At which share of S replaced by Se does the volume per atom of MgSnPb4S6 (P2/m) reach 26.2 Å³, within 0.2 Å³? Calculations with PET-OMAD-S in UPET answer this. The available settings are limited to 0, 33.3, 66.7 and 100 %.

A first calculation at 100 % yields 26.7 Å³. With the extreme setting, the first result was too high. The search therefore continued on the one remaining side with 66.7 %, which gave 25.8 Å³. Settings 66.7 % and 100 % are neighbours, and the target of 26.2 Å³ lies between their results. Neither result falls within the tolerance. The closest is 66.7 %, with 25.8 Å³. A linear interpolation between the two reaches the target at about 81 %.